For NaCNO (R3m), which biaxial strain in the (0001) plane brings the strain normal to the plane to 0.74 %, give or take 0.07 %? We find out by running PBEsol in SIESTA 5.4.2. In this set of calculations, runs are possible at -1.5, -0.75, +0.75 and +1.5 % and nowhere in between.

Our first calculation is at +0.75 %, and it gives -0.35 %. The current value is too low. From physics, a crystal that is stretched in a plane usually gets thinner across it, so the search moves on to -1.5 %. The result is 0.77 %. That is within the tolerance, so the search ends here after two runs. An interpolation between the runs puts the exact 0.74 % at about -1.440 %.